Finding the biaxial strain in the (001) plane that gives NaAlSi (P4/nmm) the in-plane stress we want

This example shows how to search for the biaxial strain in the (001) plane that brings the in-plane stress of NaAlSi (P4/nmm) to 1.064 GPa, within 0.200 GPa. Each run is a PBEsol+D3(BJ) calculation in GPAW. Runs are possible at -2, -1, +1 and +2 %, and at no other settings in between or beyond these.

At -2 %, the first run comes out at -2.580 GPa.

At the moment the value is too low. It helps to recall that more stretching needs more tensile stress. Following this, we choose -1 %, and the result is -1.240 GPa.

A linear estimate from the last two runs points to about +0.7 %. The nearest setting we can use is +1 %, and it gives 1.135 GPa.

That falls within the tolerance, and the search is complete.

Here, in order, is the full list of runs that we have just worked through.

| strain (%) | in-plane stress (GPa) |
|---|---|
| -2 | -2.580 |
| -1 | -1.240 |
| 1 | 1.135 |